Candidates from 9 crystals that contain cobalt are calculated one by one with PBEsol in CP2K until one has a density of states near the Fermi level of 0.8 states/eV per atom within 0.1 states/eV per atom. All crystal structures were relaxed beforehand with PBE.

The mean atomic mass of each candidate is already known:

| candidate | mean atomic mass (u) |
|---|---|
| Al2Co2Pt (I4/mmm) | 73.4 |
| CoPt (P4/mmm) | 127.0 |
| La3CoBr3 (Pm-3m) | 102.2 |
| FeCo3 (P-6m2) | 58.2 |
| Fe7Co (P2/m) | 56.2 |
| Ba2CoMoO6 (Fm-3m) | 52.6 |
| Al4Co3Rh (Im-3m) | 48.5 |
| V3Co2NiSi3 (P3m1) | 46.0 |
| CoPtRu2Si4 (Pm) | 71.1 |

The choice uses the trend found earlier for crystals that contain cobalt: a higher mean atomic mass mostly comes with a higher density of states near the Fermi level.

We start with CoPt, whose density of states near the Fermi level comes out as 1.1 states/eV per atom.

Too high. The next candidate has a lower mean atomic mass: La3CoBr3, at 102.2 u, gives 1.0 states/eV per atom.

Linearly, the last two results point to a mean atomic mass of about 52.6 u. Among the remaining candidates, Ba2CoMoO6 (52.6 u) is closest. It gives 0.5 states/eV per atom.

A linear estimate from the last two results places the target at a mean atomic mass of about 82.4 u. The closest remaining candidate is Al2Co2Pt, at 73.4 u, which gives 0.8 states/eV per atom.

The search therefore ends here, with this crystal as the one sought.